# Setting the strain along [001] under uniaxial stress so that InNi2Sb (Pmn2_1) has the required volume per atom

Task: determine the strain along [001] under uniaxial stress for which the volume per atom of InNi2Sb (Pmn2_1) equals 16.849 Å³ to within 0.006 Å³, using CHGNet 0.3.0 calculations in the chgnet package. Restrict the search to -4.5, -3, -1.5 and 0 %, since these are the only settings at which runs can be carried out.

Starting at 0 %, the calculation gives 16.895 Å³. So far the result is too high, and stretching a crystal usually gives it more volume. This points to −1.5 %, where we obtain 16.847 Å³. That is close enough to the target, so we stop here. By interpolation, the setting for exactly 16.849 Å³ is about −1.44 %.